At which share of Fe replaced by Co does the density of states near the Fermi level of TiFe (CsCl type) come to 0.39 states/eV per atom, within 0.01 states/eV per atom? We run PW91 calculations in FLEUR to find out. We relax the crystal structures with PBEsol before these calculations. At present the workflow accepts just the settings 0, 6.25, 12.5 and 25 %.

At 25 %, the first calculation yields 0.60 states/eV per atom. At the outermost setting the first run gives a value that is too high. The remaining candidates all lie on one side, and the next run, with 6.25 %, gives 0.46 states/eV per atom. The change goes the right way but does not reach the target yet. A run further on, at 0 %, gives 0.39 states/eV per atom. The result matches 0.39 states/eV per atom within the tolerance, and the search stops after three runs.